Controlling the Debye temperature of CsI (rock salt) with the share of I replaced by Br: a worked exercise

The Debye temperature of CsI (rock salt) depends on the share of I replaced by Br. We look for the share of I replaced by Br at which it equals 97.7 K, within 1.0 K. All runs use PBEsol in GPAW 26.7.0. The calculations are limited to the settings 0, 25, 50, 75 and 100 %.

Step 1: run at 0 %. The value is 93.7 K. A first result below the target at the outermost setting leaves only one direction open. The search therefore turns to 25 % and finds 97.5 K. The result agrees with the target 97.7 K within the tolerance. We stop after two runs.